The search covers 12 crystals that contain gallium. For each candidate, VASP calculates the minimum direct gap with PBE+D3. The target is 1.240 eV, with a tolerance of 0.060 eV.

The search uses the known mean atomic mass of each candidate, given below.

| candidate | mean atomic mass (u) |
|---|---|
| Ga3InSe4 (P3m1) | 79.98 |
| GaAlAs2 (P-4m2) | 61.64 |
| Ga3InTe4 (P3m1) | 104.30 |
| GaP (zinc blende) | 50.35 |
| GaInCu2O4 (P-3m1) | 46.95 |
| Ga4AsP3 (Amm2) | 55.84 |
| GaInN2 (R-3m) | 53.14 |
| GaAs (wurtzite) | 72.32 |
| Al3Ga2InP6 (P31m) | 43.42 |
| SrLaGaO4 (I4mm) | 51.46 |
| Ga4TeSe2S (P3m1) | 74.56 |
| GaInSe2 (P6_3mc) | 85.62 |

In earlier results for crystals that contain gallium, the mean atomic mass and the minimum direct gap mostly move in opposite directions. Candidates with a higher mean atomic mass are therefore expected to have a smaller minimum direct gap. This guides the choice.

Candidate one is Ga3InSe4. It yields 0.518 eV. The value falls short of the target. A crystal with a lower mean atomic mass is chosen next: GaAlAs2, at 61.64 u. It gives 0.975 eV. A linear estimate from the last two results points to a mean atomic mass of about 51.01 u. The closest remaining candidate is SrLaGaO4, with 51.46 u. Its result is 3.577 eV. The linear estimate through the last two points is a mean atomic mass of about 60.60 u. No remaining candidate matches it exactly. Ga4AsP3 is nearest, at 55.84 u, and gives 1.226 eV. This crystal is the one that was looked for. The search ends here.